Which share of Se replaced by Sb brings the lattice parameter a of ZrHf2Te2Se4 (C2/m) to 14.272 Å, give or take 0.003 Å? The calculations below, done with PBE+D3(BJ) in VASP, settle it. Settings other than 0, 8.33, 12.5 and 25 % could not be run, so only those values are covered.

The first run, at 8.33 %, gives 14.298 Å.
Since the value is too high and a single point gives no direction, I tried 0 % next, which gives 14.329 Å.
Linearly, the last two runs point to about 15.3 %. I used 12.5 %, the nearest setting, and got 14.279 Å.
That moved the right way but not far enough, so the next run is at 25 %, further on. It gives 14.271 Å.
That is within tolerance of the target, so the search stops here.
Exactly 14.272 Å would fall at about 23.44 %, interpolated between the runs.

The full list of runs, kept in the order they were carried out, is below.

| share replaced (%) | a (Å) |
|---|---|
| 8.33 | 14.298 |
| 0 | 14.329 |
| 12.5 | 14.279 |
| 25 | 14.271 |